For TaNb3Bi4 (Pmm2), I searched for the strain along [001] under uniaxial stress that brings the uniaxial stress to -1.77 GPa ± 0.20 GPa. All runs used PBE in VASP. Only the settings -2, -1, +1 and +2 % are open to me for calculations.

At +2 %, the first result was 1.47 GPa.

At this point the result is too high. I know that more stretching needs more tensile stress, so the next setting to try is -1 %. It gave -0.83 GPa.

From a straight line through the last two runs I expected the target near -2.2 %. The run at -2 %, the nearest setting, gave -1.74 GPa.

The result lies within the tolerance of the target, so no further runs are needed.